Tuning the pressure to reach a chosen lattice parameter a for K2TeOF4 (Cmcm)

Task: find the pressure that gave K2TeOF4 (Cmcm) a lattice parameter a of 6.14 Å, to within 0.01 Å. The calculations were done with PBEsol in VASP 6.6.1. The available settings were 0, 1.5, 3 and 4.5 GPa, and no calculations were made between or beyond them.

We began at 0 GPa and obtained 6.29 Å. The result so far was too high. Since pressure usually shortens the lattice parameters, the next run used 1.5 GPa, which gave 6.20 Å. From the last two runs, a linear estimate put the target at about 2.5 GPa. The nearest setting we could use was 3 GPa. It gave 6.14 Å. This was within the tolerance of the target, and the search ended after three runs.